The question considered is which of 10 titanium vacancies reaches a defect formation energy of 13.8 eV, with a tolerance of 0.2 eV. The defect formation energy is computed candidate by candidate, with PET-OMat-S in UPET 0.3.1.

Values of outward shift of the neighbours from earlier calculations are available for all candidates and are shown here.

| candidate | crystal structure | defect | mean outward shift of neighbours (Å) |
|---|---|---|---|
| Ti3NbCo8 | P-4m2 | Ti vacancy (next to 12 Co, 2 Nb and 2 Ti), cell of 23 atoms | -0.04 |
| Ti3NbSi4 | Pmmm | Ti vacancy (site 3 of 3), −1.2% biaxial strain in the (001) plane, cell of 31 atoms | -0.07 |
| Ti2SiGe | Pmmm | Ti vacancy (site 1 of 2), cell of 31 atoms | -0.06 |
| TiNiSn | half-Heusler | Ti vacancy, cell of 23 atoms | 0.07 |
| TiVBe4 | F-43m | Ti vacancy, cell of 23 atoms | 0.00 |
| BaTiO3 | Pmm2 | Ti vacancy, +1.5% biaxial strain in the (100) plane, cell of 29 atoms | 0.21 |
| Ti8Si7Ge | Pmmm | Ti vacancy (site 2 of 4), cell of 31 atoms | -0.05 |
| Ti2CN | R-3m | Ti vacancy, +1.5% biaxial strain in the (0001) plane, cell of 27 atoms | 0.07 |
| ZrTi3Si4 | Pm | Ti vacancy (site 3 of 3), cell of 31 atoms | -0.04 |
| TiNbC2 | P4/mmm | Ti vacancy, cell of 31 atoms | 0.06 |

Earlier results for titanium vacancies show that those with a larger outward shift of the neighbours mostly have a higher defect formation energy. This guides the choice of the next candidate.

The first candidate is the Ti vacancy in Ti8Si7Ge, with a defect formation energy of 1.6 eV. Too low, so the search moves to a larger outward shift of the neighbours. The Ti vacancy in BaTiO3, with 0.21 Å, gives 13.7 eV. With this result the target of 13.8 eV is met within the tolerance, and this crystal is therefore the answer.